The question was which of 9 crystals that contain carbon came to a Drude plasma energy of 3.08 eV, within 0.10 eV. Candidates were calculated one after the other with r2SCAN in the unnamed plane-wave code. Geometry: relaxed with PBEsol prior to the calculations recorded here. Known from previous calculations, the Fermi velocity of the candidates was as follows.

\begin{tabular}{lrr}
\hline
candidate & structure & mean Fermi velocity (×10⁵ m/s) \\
\hline
TaSiC2 & R-3m & 7.00 \\
LuC2 & I4/mmm & 10.63 \\
LaC2 & I4/mmm & 7.71 \\
LaNiC2 & Amm2 & 3.10 \\
NbAlPC & P3m1 & 5.54 \\
MoSiC2 & P-4m2 & 3.94 \\
Hf2BC & R-3m & 6.33 \\
LuNiC2 & Amm2 & 4.44 \\
NbAlCN & P3m1 & 2.29 \\
\hline
\end{tabular}

Previous results for crystals that contain carbon had shown that the Drude plasma energy was mostly higher where the Fermi velocity was higher. This was used to pick candidates. First candidate: LaC2. Its Drude plasma energy came out as 5.87 eV. Result too high. Moved to a lower Fermi velocity with LaNiC2 (3.10 ×10⁵ m/s): 3.24 eV. Fitting a straight line to the last two results pointed to a Fermi velocity of about 2.82 ×10⁵ m/s. Next was NbAlCN, with 2.29 ×10⁵ m/s, the nearest available. Result: 3.07 eV. Its result lay within the tolerance, so this was the crystal looked for. The search ended after three runs.